### Matching a wanted formation energy among crystals that contain niobium

Here the question is which crystal among 11 crystals that contain niobium reaches a formation energy of -3.105 eV/atom, within 0.100 eV/atom. We calculate the formation energy candidate by candidate with PBEsol in GPAW.

The mean atomic mass of every candidate is known in advance and is given in the following table.

| candidate | structure | mean atomic mass (u) |
|---|---|---|
| ZrNbO4 | P2_1 | 41 |
| Hf5NbC3 | P31m | 113 |
| La2YNbO7 | Ama2 | 52 |
| Ta2NbPN2 | Pm | 86 |
| SrHfNbPbO6 | F-43m | 66 |
| Ba3Nb2PbO9 | P6_3/mmc | 63 |
| ZrNbPt2 | Amm2 | 144 |
| Nb4N5 | I4/m | 49 |
| MgNb6In | Pm-3 | 87 |
| ZrNb7 | P2/m | 93 |
| NbCo6Ge6 | P6/mmm | 68 |

Since earlier results for crystals that contain niobium show that those with a higher mean atomic mass mostly have a higher formation energy, we let the mean atomic mass guide our choice.

The first candidate is MgNb6In, and the calculation gives 0.130 eV/atom. Too high. A crystal with a lower mean atomic mass should bring us closer, so we try ZrNbO4 with 41 u, which gives -3.050 eV/atom. This matches the target of -3.105 eV/atom, so the search stops after two runs.